At what pressure does the heat capacity at 300 K of Mg2FeH6 (Fm-3m) reach 11.6 J/(K·mol of atoms), within 0.1 J/(K·mol of atoms)? Calculations with PBEsol in Quantum ESPRESSO answer the question. Runs were possible at a fixed set of values, namely 0, 5, 10 and 20 GPa.

A first run at 0 GPa returns 12.0 J/(K·mol of atoms). Starting at one end of the range gave a value above the target. The search can now only go in one direction. It continues with 10 GPa. The result there is 10.7 J/(K·mol of atoms). A linear estimate from the last two runs puts the target near 3.1 GPa. We run at 5 GPa, the nearest setting. The result is 11.3 J/(K·mol of atoms). The search ends without a match. Settings 0 GPa and 5 GPa are neighbours, and the target of 11.6 J/(K·mol of atoms) lies between their results. Neither result is within the tolerance, though. The closer of the two is 5 GPa, at 11.3 J/(K·mol of atoms). A straight line between them would reach the target at about 2.9 GPa.